Finding the biaxial strain in its plane that gives Hf3TeS5 (single layer) a chosen minimum direct gap

My aim was to find the biaxial strain in its plane for which the minimum direct gap of Hf3TeS5 (single layer) comes to 1.70 eV with an accuracy of 0.01 eV. I did this with PBE in CP2K 2026.2. Only 0, +1.5, +3 and +6 % could be used as settings in my runs.

For a starting point I chose 0 %. This gave 1.47 eV. The starting setting was already at the limit of the range, and the value was too low, so only one direction was left to search. The run with +3 % gave 1.62 eV. A linear estimate from the last two runs put the target at about +4.6 %. I could not use that value exactly, so I ran +6 % instead and obtained 1.70 eV. That is close enough to the target of 1.70 eV, and the search ended after three runs.